The aim is to find, among 8 sheets that contain selenium, one with a minimum direct gap of 1.30 eV, within 0.02 eV. We calculate the minimum direct gap for one candidate at a time with PW91 in SIESTA.

Earlier calculations give the mean nearest-neighbour distance of each candidate, listed below.

```
candidate  mean nearest-neighbour distance (Å)
InSbTeSe2                               2.8651
PtSnSe4                                 2.5876
SbAsTeSe2                               2.8310
BiSbTeSe2                               2.9511
ZrPtSe4                                 2.5999
BiSbTe2Se                               3.0300
GeSe                                    2.5846
PtSe2                                   2.5553
```

In earlier results for sheets that contain selenium, the ones with a larger mean nearest-neighbour distance have mostly had a smaller minimum direct gap. We use this to pick the next candidate.

A first calculation for ZrPtSe4 gives a minimum direct gap of 0.88 eV. That is too low, so next comes a crystal with a smaller mean nearest-neighbour distance: PtSe2, at 2.5553 Å. It gives 1.52 eV. From the last two results, a straight line suggests a mean nearest-neighbour distance of roughly 2.5706 Å. We try GeSe (2.5846 Å), the nearest remaining, and get 1.29 eV. This crystal is the one we were after, and the search ends.